Screening crystals that contain nickel for a target mean nearest-neighbour distance

Our question: which of 10 crystals that contain nickel has a mean nearest-neighbour distance of 2.62 Å, within 0.01 Å? We calculate the mean nearest-neighbour distance for one candidate at a time, with r2SCAN+SOC in the unnamed plane-wave code.

We already know the mean atomic mass for every candidate. Here it is:

| candidate | structure | mean atomic mass (u) |
|---|---|---|
| NiGe | Pnma | 65.66 |
| In3Ni2 | P-3m1 | 92.37 |
| SrNi2Ge2 | I4/mmm | 70.05 |
| Zr2Ni | I4/mcm | 80.38 |
| Ni3Si | P6_3/mmc | 51.04 |
| CoNiSi2 | Pmc2_1 | 43.45 |
| BaNiCu2 | R3m | 80.78 |
| In2Ni3Sb | P6/mmm | 87.91 |
| NiIrSi2 | Pmc2_1 | 76.77 |
| Ta2Al3Ni | R-3m | 83.59 |

Among crystals that contain nickel, a higher mean atomic mass mostly goes with a larger mean nearest-neighbour distance. This guides our choice.

We start with NiIrSi2. The result is 2.33 Å. To bring the value up, the next candidate has a higher mean atomic mass: In3Ni2 (92.37 u). The result is 2.62 Å. So this is the crystal that matches the target of 2.62 Å. The search ends.